Which of the elemental crystals reaches a given longitudinal speed of sound

To find a crystal with a longitudinal speed of sound of 2.830 km/s, within 0.200 km/s, candidates from a set of 9 elemental crystals are calculated one by one. The calculations use PET-OMAD-S in UPET.

The following table collects the volume per atom of the candidates, as found in earlier calculations.

| candidate | structure | volume per atom (Å³) |
|---|---|---|
| Pd | hcp | 14.6 |
| In | Cmce | 28.1 |
| Pb | fcc | 30.1 |
| Fe | fcc | 9.9 |
| Si | Pm-3m | 15.8 |
| Ca | I4/mmm | 40.5 |
| W | bcc | 15.7 |
| Ge | I4/mmm | 24.2 |
| Zn | hcp | 14.0 |

Among elemental crystals, earlier results suggest that the longitudinal speed of sound mostly falls as the volume per atom rises. The search uses this to choose the next candidate.

Pb is calculated first, with a result of 2.083 km/s.

To bring the result up, the search picks a crystal with a smaller volume per atom: In (28.1 Å³). It gives 2.905 km/s.

This crystal fits the search, and no further candidates are needed.